How the biaxial strain in the (0001) plane must be set to reach the wanted density in Mg3BiSb (P3m1)

Problem: at which biaxial strain in the (0001) plane does the density of Mg3BiSb (P3m1) reach 5.03 g/cm³, to within 0.01 g/cm³? This is answered by calculations with PBEsol in VASP. We may carry out runs at -1.6, -0.8, 0, +0.8 and +1.6 % and at no intermediate or additional settings.

Run 1 at −1.6 %: 5.15 g/cm³. So far the result is too high, and stretching a crystal usually lowers its density. This points to −0.8 %, where we obtain 5.09 g/cm³.

A linear estimate from the last two runs puts the target near 0.00 %. We take the closest setting, 0 %, and obtain 5.03 g/cm³. This falls within the tolerance, which ends the search.